Finding the biaxial strain in the (0001) plane at which GaAs (wurtzite) reaches a target in-plane stress

Calculations with PET-OMat-S+D3(BJ) in UPET 0.3.1 are used to find the biaxial strain in the (0001) plane at which the in-plane stress of GaAs (wurtzite) equals 2.0 GPa to within 0.4 GPa. Within this work, runs are possible at -2.4, -1.2, +1.2 and +2.4 % and at no other settings.

With -2.4 % as the first setting, the result is -4.1 GPa. It is known that more stretching needs more tensile stress. With the present value too low, the next run therefore uses -1.2 %, which yields -2.0 GPa.

A straight line through the last two runs reaches the target at about +1.1 %. The nearest available setting is +1.2 %, and it gives 1.9 GPa. The tolerance is satisfied at this point, which concludes the search.

For reference, every run discussed in this section is collected in the following table in chronological order.

| strain (%) | in-plane stress (GPa) |
|---|---|
| -2.4 | -4.1 |
| -1.2 | -2.0 |
| 1.2 | 1.9 |